### Choosing the pressure at which ScGe3H3O6 (R3m) attains a required minimum direct gap

At which pressure does the minimum direct gap of ScGe3H3O6 (R3m) reach 2.409 eV, to within 0.010 eV? Calculations with r2SCAN in VASP are used to find out. Calculations can be run only at the following settings: 0, 1.5, 3 and 6 GPa.

A first calculation at 0 GPa yields 2.574 eV. With the first setting already at the limit of the range and its result too high, every remaining candidate lies on one side. Next in line is 3 GPa, with a result of 2.413 eV. This is within the tolerance of the target, and the search is complete.